### Matching a required band gap within a set of crystals that contain silicon

Among 8 crystals that contain silicon, a crystal with a band gap of 1.3 eV, within 0.2 eV, was sought. Candidates were calculated one after another using PBEsol+D3(BJ) in GPAW 26.7.0. The geometries had been relaxed with a different method, PBEsol, prior to these calculations.

The table below gives the known mean atomic mass of each candidate.

| candidate | structure | mean atomic mass (u) |
|---|---|---|
| ZnSiP2 | R3m | 38.85 |
| KAlSiO4 | P6_3 | 22.59 |
| SiO2 | P3_221 | 20.03 |
| SnGeSiC | Pmm2 | 57.86 |
| SiC2N4 | Pn-3m | 15.45 |
| SiS2 | I-42d | 30.74 |
| CaMgSi | Pnma | 30.82 |
| SiO2 | P6_222 | 20.03 |

The choice was guided by earlier results for crystals that contain silicon: in most of them, a higher mean atomic mass came with a smaller band gap.

1. For the first candidate, CaMgSi, the calculated band gap was 0.0 eV.
2. The result was below the target, so the next candidate had a lower mean atomic mass. This was KAlSiO4 (22.59 u), which gave 4.6 eV.
3. The last two results, joined by a straight line, suggested a mean atomic mass of about 28.49 u. The next run was therefore for SiS2, at 30.74 u, and gave 2.9 eV.

Outcome of the search: no match. Following the results and the rule used to choose candidates, the mean atomic mass of the wanted crystal was expected to lie between 30.74 u and 30.82 u. No untried candidate was in that window. The closest value, 0.0 eV, came from CaMgSi.